## Looking through crystals that contain aluminium for a given band gap

I used PBE0@PBE in GPAW to find which of 12 crystals that contain aluminium reaches a band gap of 1.48 eV. The tolerance was 0.20 eV, and each run covered one candidate. The geometries come from an earlier relaxation with r2SCAN. That is not the method behind the values here.

This table lists the known mean atomic mass of every candidate.

```
candidate          mean atomic mass (u)
AlIn2As3 (Imm2)                   80.23
Ga3AlAs4 (P3m1)                   66.98
NbAlO4 (C2/m)                     30.65
AlIn5As4P2 (Pmm2)                 80.23
Al3Ga5As8 (Cm)                    64.31
Al3Ga3In2N8 (Pm)                  39.49
AlInS3 (Cc)                       47.60
Ga3AlN4 (Cm)                      36.52
Y2AlBN4 (Cm)                      33.95
AlGa4InN6 (P3)                    42.06
ZrAl2PbO6 (R32)                   44.84
LuAlO3 (Imma)                     49.99
```

Among crystals that contain aluminium, a higher mean atomic mass mostly goes with a smaller band gap. That is what earlier results show. It guided my choice here.

AlInS3 came first. Its band gap is 3.46 eV. The value is too high. Next came Ga3AlAs4, with a higher mean atomic mass of 66.98 u. That gives 2.09 eV. The result is above the target. I moved to a crystal with a higher mean atomic mass, AlIn2As3 with 80.23 u. It comes out at 1.58 eV. This is the one. The search among the crystals stops here.